# Finding the thickness of a film with (100) faces that gives TiO2 (P4_2/mnm) the ionisation energy we want

We want the thickness of a film with (100) faces at which the ionisation energy of TiO2 (P4_2/mnm) reaches 7.546 eV, within 0.020 eV, and we find it with revPBE calculations in GPAW 26.7.0. We take the crystal structures as relaxed beforehand with PBEsol, and compute everything here on top of them. Here the calculations cover 4.6, 6.9, 9.2 and 11.5 Å and no other settings.

We start at 6.9 Å and get 7.630 eV.

That is too high, and one run doesn't tell us which way to go, so we try 11.5 Å next, which gives 7.474 eV.

Since 6.9 Å and 11.5 Å bracket the target, we go to 9.2 Å, between the two, and get 7.533 eV.

Close enough: the result sits within the tolerance, so the search ends here.